The volume per atom of AgSbS2 (C2/c) is to be brought to 24.106 Å³, within 0.008 Å³, by choosing the strain along [001] under uniaxial stress. Each run is an r2SCAN calculation in VASP. Restrict the search to -1.5, -0.75, 0, +0.75 and +1.5 %, since these are the only settings at which runs can be carried out.

We start at 0 % and obtain 24.180 Å³. So far the result is too high, and stretching a crystal usually gives it more volume. This points to −0.75 %, where we obtain 24.135 Å³.

A straight line through the two latest results meets the target near −1.23 %, so the next run is at −1.5 %: 24.101 Å³. This falls within the tolerance, which ends the search.